The question here is which biaxial strain in the (100) plane gives TiNbV2O8 (Cmmm) a volume per atom of 10.402 Å³, to within 0.040 Å³. Calculations with r2SCAN, run in the unnamed code, are used to answer it. Calculations are available only at the following settings: -1.2, 0, +1.2 and +2.4 %.

A first calculation at 0 % returns 10.532 Å³.

The value so far is too high. Since stretching a crystal usually gives it more volume, the next run moves to -1.2 %, which gives 10.322 Å³.

The target of 10.402 Å³ is bracketed by the neighbouring settings -1.2 % and 0 %, but it is reached by neither of them within the tolerance. The smaller deviation belongs to -1.2 %, with 10.322 Å³. Drawing a straight line between the two results, the target would lie at about -0.7 %.